I search for the share of Br replaced by I that brings the mean nearest-neighbour distance of SnPbBr4 (single layer) to 3.240 Å ± 0.010 Å, calculating with PBE in GPAW. I can run calculations only at the following settings: 0, 50, 87.5 and 100 %.

Run one, at 87.5 %: 3.171 Å.

The value falls short of the target. With only one run I cannot tell which way to go, so I try 0 %, which gives 3.039 Å.

The last step went the wrong way, so I try 100 %, on the other side. It gives 3.234 Å.

This meets the target within the tolerance, which ends the search after three runs.